For W2Mo2Se3S5 (single layer), we search for the strain along the line at right angles to a shortest lattice vector under uniaxial stress that brings the minimum direct gap to 1.52 eV, allowing a deviation of 0.01 eV. All runs use GFN1-xTB in tblite 0.8.0. Only the following settings are available for runs: 0, +1.2, +2.4 and +3.6 %.

Starting at 0 %, we find 1.73 eV. The result at the extreme setting exceeds the target, which leaves settings on a single side. Of these, +1.2 % is the next to run, and it returns 1.66 eV. The linear estimate from the last two runs is about +3.6 %. The nearest setting we can use is +3.6 %, and it yields 1.52 eV. Since this is within the tolerance, the search is finished after three runs.

Here is the full list of runs from this exercise, kept in the order of calculation.

| strain (%) | minimum direct gap (eV) |
|---|---|
| 0 | 1.73 |
| 1.2 | 1.66 |
| 3.6 | 1.52 |